**Finding the biaxial strain in the (001) plane that gives GaSn11 (Cm) a chosen mean nearest-neighbour distance**

We want the biaxial strain in the (001) plane at which GaSn11 (Cm) has a mean nearest-neighbour distance of 3.004 Å. A deviation of up to 0.003 Å is acceptable. The calculations use MACE-MPA-0 in MACE 0.3.16. Only the settings -2.4, -1.6, -0.8 and 0 % are open to us.

The search starts at -1.6 %, which gives 2.985 Å. So far the value is too low. We know that stretching a crystal usually moves its atoms apart. The search therefore moves to 0 %. The result is 3.020 Å. Draw a straight line through the last two results. It meets the target near -0.73 %. We run the nearest setting, -0.8 %, and get 3.003 Å. The target was 3.004 Å. This result lies within the tolerance, so we stop after three runs.